We look among 13 crystals of space group P3m1 that contain arsenic for one with a minimum direct gap of 1.1 eV, within 0.1 eV. The candidates are calculated one after the other with r2SCAN, using GPAW. The table below lists the formation energy of each candidate, taken from earlier calculations.

```
candidate    formation energy (eV/atom)
Ca2Mg4Bi3As                       -0.79
AlGaSbAs                          -0.33
Al2InAs3                          -0.53
ScAlAs2                           -0.81
B3AsP2                            -0.34
AlGa4InAs6                        -0.45
Al8Sb3As3P2                       -0.46
Al3As2P                           -0.67
Ga2BAs3                           -0.15
Ga5InAs6                          -0.43
LuCdCuAs2                         -0.70
LuMgCuAs2                         -0.93
Al4SbAs2P                         -0.52
```

Earlier results for crystals of space group P3m1 that contain arsenic show that those with a higher formation energy mostly have a smaller minimum direct gap. This guides the choice of the next candidate.

For the first candidate, LuCdCuAs2, the minimum direct gap comes out at 0.8 eV. As the result lies below the target, the next choice is Ca2Mg4Bi3As, with a lower formation energy of -0.79 eV/atom. It gives 1.1 eV. Since this agrees with 1.1 eV, the crystal sought has been found, after two runs.